### Tuning the density of CdO (P6_3/mmc) through the share of Cd replaced by Zn

This section searches for the share of Cd replaced by Zn at which CdO (P6_3/mmc) has a density of 5.87 g/cm³, within 0.05 g/cm³. The runs use HSE06 in VASP. At present, the runs are limited to 0, 16.7, 50, 83.3 and 100 %.

The search opens with a run at 16.7 %, which gives 6.73 g/cm³.
This is too high, and one run does not show which way to go, so a second run follows at 50 %. It gives 6.35 g/cm³.
Still short of the target, though in the right direction. Going on to 83.3 % gives 6.08 g/cm³.
Since the direction was right but the step too small, 100 % comes next, with 5.87 g/cm³.
That result is close enough to 5.87 g/cm³, and the search stops after four runs.